Question: at which strain along [0001] under uniaxial stress does the density of CoNiSi4 (R-3m) reach 5.131 g/cm³, within 0.004 g/cm³? The answer is obtained from LDA calculations in CP2K 2026.2. Calculations are available only at -1.5, -0.75, 0, +0.75 and +1.5 %.

The first run, at +1.5 %, gives 5.122 g/cm³.
The result is too low. The next setting, +0.75 %, was taken on the side indicated by the fact that stretching a crystal usually lowers its density. It gave 5.143 g/cm³.
No setting meets the tolerance. The neighbouring settings +0.75 % and +1.5 % bracket the target 5.131 g/cm³, but neither result is close enough. The closest is +1.5 %, with 5.122 g/cm³. Linear interpolation between the two results reaches the target at about +1.18 %.